Take Sc4AlInN6 (C2/m). We change its strain along [001] under uniaxial stress until the maximum zone-centre phonon frequency without LO shift is 676.5 cm⁻¹, within 1.0 cm⁻¹. The calculations are PBE, done in the unnamed code. Nothing between the listed points is computed. The available settings are -2, -1, 0, +1 and +2 %.

First try: 0 %. That gives 661.6 cm⁻¹. Too low. With only one point, the direction is unclear. A second run at -2 % gives 676.8 cm⁻¹. That meets the target. At -2 % the value is 676.8 cm⁻¹. It took two runs. Exactly 676.5 cm⁻¹ would lie near -1.96 %. That follows from interpolating between the runs.